This section follows a search for the number of layers that gives SnO (P4/nmm) a band gap of 3.05 eV, within 0.10 eV, the band gap being calculated with PBE+D3(BJ) in Quantum ESPRESSO 7.5. At our disposal are runs at the settings 1, 2, 3 and 4 layers and at no others, and it is within this set that the answer has to be found.

The first run, at 4 layers, gives 0.28 eV.

The search began at an end of the available settings, where the result proved too low. With every remaining option on the opposite side, the natural next step was 2 layers, and it produced 1.04 eV.

Moving on in the same direction, as the last step did not go far enough, we reach 1 layer, where the calculation gives 3.04 eV.

This lies within the tolerance, and the search ends here.